# Adjusting biaxial strain in the (0001) plane to reach a chosen in-plane stress in BeSe (wurtzite)

Question: at which biaxial strain in the (0001) plane does the in-plane stress of BeSe (wurtzite) reach 5.2 GPa, within 0.5 GPa? Calculations with MACE-MPA-0 in MACE 0.3.16 are used to find out. The available settings are -3, -1.5, +1.5 and +3 %, and no others can be run.

The first setting tried is -1.5 %, which gives -2.8 GPa. More stretching needs more tensile stress. With the value too low, that points to +1.5 % as the next setting. Result: 2.6 GPa. The last two runs, joined by a straight line, put the target near +2.9 %. Next is +3 %, the nearest available, with 5.0 GPa. Close enough to 5.2 GPa. Stopped after three runs.